# Finding the share of Hf replaced by Zr that gives HfO2 (Pca2_1) a chosen lattice parameter c

For HfO2 (Pca2_1), the lattice parameter c should reach 5.0821 Å, give or take 0.0040 Å. The setting varied is the share of Hf replaced by Zr, and each run uses MACE-MPA-0+D3(BJ) in MACE. Runs are available only at the following settings: 0, 25, 50, 75 and 100 %.

At 75 %, the starting point, the result is 5.1242 Å. That is too high. One run does not show which way to go, so a second run follows at 100 %. It gives 5.1448 Å.

Drawing a straight line through the last two results puts the target near 24 %. The closest setting on offer is 25 %, and it gives 5.0810 Å. The run at 25 %, with 5.0810 Å, meets the target. The search needed three runs.